The aim is to find, among 14 crystals that contain scandium, a crystal whose elastic constant C11 is 172.00 GPa within 10.00 GPa. We use PET-OMAD-S in UPET and calculate one candidate at a time. Earlier calculations give the mean nearest-neighbour distance for every candidate, as listed here.

\begin{tabular}{lrr}
\hline
candidate & structure & mean nearest-neighbour distance (Å) \\
\hline
Y3Sc2InSb6 & P3m1 & 2.98 \\
ScAl2N3 & P3m1 & 1.92 \\
ScGaPd2 & Heusler & 2.72 \\
Sc3GaIn4N8 & P3m1 & 2.08 \\
YScAl2P4 & R-3m & 2.58 \\
ScIn2N3 & P3m1 & 2.12 \\
ScVNO & R3m & 2.09 \\
ScNi2Sn & Heusler & 2.67 \\
YScAl2N4 & R-3m & 2.16 \\
ScBe5 & P6/mmm & 2.25 \\
Sc2ZnGa & P4/mmm & 2.86 \\
ScAg & CsCl type & 2.93 \\
ScH2 & fluorite & 2.05 \\
ScAl2GaN4 & R-3m & 2.08 \\
\hline
\end{tabular}

In earlier results for crystals that contain scandium, a larger mean nearest-neighbour distance usually came with a lower elastic constant C11. The search makes use of this.

For ScAl2GaN4, the first candidate, the elastic constant C11 is 485.59 GPa.

Since the value is too high, we move to Y3Sc2InSb6, which has a larger mean nearest-neighbour distance (2.98 Å). The result is 96.76 GPa.

A straight line through the last two results puts the target at a mean nearest-neighbour distance of about 2.81 Å. Of the crystals left, Sc2ZnGa comes nearest, at 2.86 Å, and gives 160.55 GPa.

Since the value is too low, we move to ScNi2Sn, which has a smaller mean nearest-neighbour distance (2.67 Å). The result is 176.88 GPa.

This crystal is the one we were looking for.